## Search for the strain along [010] under uniaxial stress that sets the mean nearest-neighbour distance of Hf3NbO8 (Cmmm)

For Hf3NbO8 (Cmmm), the strain along [010] under uniaxial stress is sought at which the mean nearest-neighbour distance equals 2.190 Å to within 0.001 Å. Each run uses r2SCAN in the unnamed plane-wave code. The available settings are limited to 0, +1.5, +3 and +4.5 %.

At +1.5 %, the first run yields 2.183 Å. So far the value is too low. The next setting, +4.5 %, is chosen on the side indicated by the fact that stretching a crystal usually moves its atoms apart, and it gives 2.198 Å. Drawing a straight line through the last two results gives about +2.9 % for the target. We use +3 %, the nearest available setting, and obtain 2.190 Å. The target value 2.190 Å is reached within the tolerance, which ends the search.